This section searches for the pressure at which Na2MgC2O6 (R-3) has a volume per atom of 10.3 Å³, within 0.1 Å³. The runs use PBE in CP2K. At present, the runs are limited to 0, 2.5, 5 and 7.5 GPa.

At 7.5 GPa, the starting run gives 10.0 Å³.

It is known that pressure lowers the volume per atom. With the current value too low, the next setting is 2.5 GPa, and it gives 10.6 Å³.

Drawing a straight line through the last two results puts the target near 5.0 GPa. The closest setting on offer, 5 GPa, gives 10.3 Å³.

That result is close enough to 10.3 Å³, and the search stops after three runs.